Target: volume per atom of Zr2TiPtSi4 (Pm) equal to 17.017 Å³ (tolerance 0.009 Å³). Varied: biaxial strain in the (001) plane. Method: PBE, VASP 6.6.1. Runs exist for -1, 0, +1 and +2 % only. Other settings are not covered.

The first run, at +2 %, gives 17.040 Å³. Value so far: too high. Physically, stretching a crystal usually gives it more volume. The search therefore moves to 0 %, with the result 16.872 Å³. Target bracketed by 0 % and +2 %. Next run at +1 %: 16.997 Å³. Result: no setting within the tolerance. Neighbouring settings +1 % and +2 % give values on either side of 17.017 Å³. The nearer one is +1 %, at 16.997 Å³. Interpolating linearly, 17.017 Å³ would be reached at about +1.5 %.

The runs described above are listed below in the order in which they were made.

```
strain (%)	volume per atom (Å³)
2	17.040
0	16.872
1	16.997
```